## Share of In replaced by Al and the band gap of InAs (wurtzite)

The question addressed here is at which share of In replaced by Al the band gap of InAs (wurtzite) comes to 2.336 eV, allowing a deviation of 0.070 eV. Calculations with mBJ, run in VASP, are used to answer it. The crystal structures used here had already been relaxed with PBEsol before these calculations were run. Runs can be carried out at 0, 33.3, 66.7, 83.3 and 100 % and at no other settings.

At 66.7 %, the starting point, the calculation yields 2.039 eV.

Being too low, this first value calls for a second run to find the direction. At 33.3 % the result is 1.333 eV.

Drawing a straight line through the two most recent results puts the target at about 81 %. The closest setting that can be used is 83.3 %, which gives 2.209 eV.

Moving in the same direction as before, since the previous step fell short, the next run at 100 % yields 2.379 eV.

With 2.379 eV at 100 %, the target is met, after four runs in total.